Value of biaxial strain in the (0001) plane giving a required band gap for MoS2 (R3m)

Runs with LDA in GPAW determine at which biaxial strain in the (0001) plane the band gap of MoS2 (R3m) comes to 0.552 eV, within 0.030 eV. No settings other than 0, +0.75, +1.5 and +2.25 % are available for runs.

A first run at 0 % yields 0.685 eV.

The result of the first run, made at an end of the range, is too high. Only settings on one side are left, and +0.75 % comes next, giving 0.658 eV.

Right direction, too short a step. The next run, at +2.25 %, gives 0.469 eV.

A straight line through the last two runs reaches the target at about +1.59 %. The nearest available setting, +1.5 %, gives 0.621 eV.

No available setting gives 0.552 eV within the tolerance. It falls between the results for +1.5 % and +2.25 %, and the closer of these is +1.5 %, with 0.621 eV. Linear interpolation suggests about +1.84 %.